The question for Cd4Te2SeS (Pm) is at which biaxial strain in the (001) plane its volume per atom reaches 29.9 Å³, within 0.1 Å³. I am answering it with PBEsol calculations in VASP. For this question I am limited to the settings -2.4, -1.2, 0, +1.2 and +2.4 %, and I cannot place runs between them.

My first calculation was at 0 %. The result is 30.2 Å³.

The value so far was too high. Since stretching a crystal usually gives it more volume, I moved to -2.4 %, on the side this points to, and obtained 29.6 Å³.

Drawing a straight line through the last two results, I estimate the target at roughly -1.2 %. I ran the closest available setting, -1.2 %, and got 29.9 Å³.

This is within the tolerance, so I stopped the search after three runs.